Finding the biaxial strain in the (001) plane that gives ZrHfNb2O8 (P-4m2) a chosen mean nearest-neighbour distance

We want the biaxial strain in the (001) plane at which ZrHfNb2O8 (P-4m2) has a mean nearest-neighbour distance of 2.0693 Å, within 0.0030 Å. To find it, runs are made with PBE in VASP. The choice of settings is limited to -3, -1.5, 0, +1.5 and +3 %, and no further values can be calculated.

Starting at -1.5 %, we obtain 2.0392 Å. The value so far is too low. Since stretching a crystal usually moves its atoms apart, the next setting to try is +1.5 %, which gives 2.0707 Å. Since this is close enough to 2.0693 Å, the search ends at this point.